Which of these 8 crystals that contain fluorine has a density of 5.526 g/cm³, within 0.100 g/cm³? I answered this with LDA calculations in GPAW 26.7.0, one candidate after another.

Each candidate is listed with its mean atomic mass, known beforehand.

| candidate | structure | mean atomic mass (u) |
|---|---|---|
| NaF | P6_3/mmc | 21 |
| ZrTiCl2F2 | P-3m1 | 41 |
| CsTiF3 | cubic perovskite | 48 |
| LiF | rock salt | 13 |
| Cu2Ag2PF | P4mm | 65 |
| CaZnSbF | P4/nmm | 62 |
| CdCuF4 | P4/mmm | 42 |
| Cs2InBiF6 | Fm-3m | 70 |

Among crystals that contain fluorine, a higher mean atomic mass has mostly gone with a higher density in earlier results, so I let that guide which candidate to try.

The first candidate is Cu2Ag2PF, and its density comes out as 7.529 g/cm³. The result is too high. Next is ZrTiCl2F2, whose mean atomic mass is lower at 41 u, and it gives 3.434 g/cm³. The last two results define a straight line that reaches the target at a mean atomic mass of about 53 u. Of the candidates not yet calculated, CsTiF3 (48 u) is closest, and its result is 5.369 g/cm³. To bring the value up I go to a higher mean atomic mass: CaZnSbF at 62 u gives 5.516 g/cm³. The result is close enough to 5.526 g/cm³, which makes this the crystal I was after.